The aim is the thickness of a film with (10-10) faces that brings the minimum direct gap of HgTe (wurtzite) to 1.0 eV within 0.1 eV. The calculations use PBEsol in GPAW. Calculations are available only at 4, 8, 12 and 15.9 Å.

The calculation at 8 Å, the starting point, gives 0.7 eV. The value is too low. One run cannot indicate the direction, so we add a second run at 4 Å, which gives 1.0 eV. With this, the search for 1.0 eV is complete after two runs.